One of 12 films with (100) faces is to be identified whose ionisation energy comes to 5.000 eV, within 0.050 eV. The candidates are calculated in turn with PBEsol in Quantum ESPRESSO 7.5.

The band gap of each candidate is known from earlier calculations and is listed in the following table.

| candidate | crystal structure | film | band gap (eV) |
|---|---|---|---|
| NaNO2(100) | Imm2 | 5.3 Å | 2.2 |
| BaPbH2Cl2(100) | – | 9 Å, Pb at the surface | 2.1 |
| MgZnCdO3(100) | Imm2 | 8.3 Å | 1.0 |
| Si3Ge2C(100) | I-4m2 | 5.5 Å, H-capped | 0.5 |
| CO2(100) | P4_12_12 | 8.1 Å | 4.8 |
| Ga3Sb2As(100) | I-4m2 | 4.2 Å | 0.7 |
| Si3Sn(100) | P2/m | 17.1 Å, H-capped | 0.2 |
| Si5C(100) | Imm2 | 3.5 Å | 0.8 |
| Al5Sb2P3(100) | I-4m2 | 4.1 Å | 1.1 |
| GaIn4As4P(100) | I-4m2 | 8.4 Å | 0.9 |
| Zr4As4C(100) | I4/mmm | 9.3 Å | 0.3 |
| ZrHfO4(100) | Pmmn | 5.4 Å | 2.5 |

The selection relies on a trend found earlier for films with (100) faces: a larger band gap mostly accompanies a higher ionisation energy.

Si3Ge2C(100) is calculated first and gives 4.147 eV.

This is too low, so a crystal with a larger band gap is taken next: Al5Sb2P3(100), with a band gap of 1.1 eV. It gives 4.971 eV.

The crystal thus meets the target of 5.000 eV, and no further candidate is examined.